Goal: a density of 4.183 g/cm³ (within 0.010 g/cm³) for Si5Ge3C4 (Pm), to be reached by adjusting the biaxial strain in the (100) plane. All runs used PBE in GPAW. Only the settings -2.4, -1.2, 0, +1.2 and +2.4 % were available for runs.

Run 1 was made at 0 % and gave 4.079 g/cm³. Result too low. Because stretching a crystal usually lowers its density, the search moved to -2.4 %, which returned 4.180 g/cm³. That met the target within the tolerance. The search was closed after two runs.